### Screening of crystals that contain magnesium for a target band gap

Among 12 crystals that contain magnesium, the aim was to find one with a band gap of 1.709 eV, within 0.200 eV. Each candidate was calculated separately with r2SCAN in GPAW 26.7.0.

The table below lists the formation energy of each candidate, taken from earlier calculations.

\begin{tabular}{lrr}
\hline
candidate & structure & formation energy (eV/atom) \\
\hline
MgZn8CdSe10 & P3m1 & -0.89 \\
Mg6WTeO12 & R-3 & -2.56 \\
Mg4Cl5F3 & P-43m & -2.31 \\
MgAl & Fd-3m & 0.10 \\
MgZn4S5 & I-4 & -1.13 \\
Mg7HgTe8 & Pm & -0.95 \\
Mg2Cd2HgTe2Se3 & P1 & -0.82 \\
MgZn2 & cubic Laves & -0.15 \\
MgHF & P4/nmm & -1.91 \\
MgCd2HgS4 & P3m1 & -0.89 \\
MgAl2 & Cmmm & 0.01 \\
BaMgC2O6 & R-3m & -2.33 \\
\hline
\end{tabular}

The choice was guided by earlier results for crystals that contain magnesium, in which a higher formation energy was mostly found together with a smaller band gap.

For the first candidate, Mg4Cl5F3, the band gap was 4.303 eV. This was too high, so a crystal with a higher formation energy was chosen next: MgZn8CdSe10, whose formation energy was -0.89 eV/atom. It gave 1.541 eV. Since this was close enough to 1.709 eV, this crystal was the one looked for and the search ended after two runs.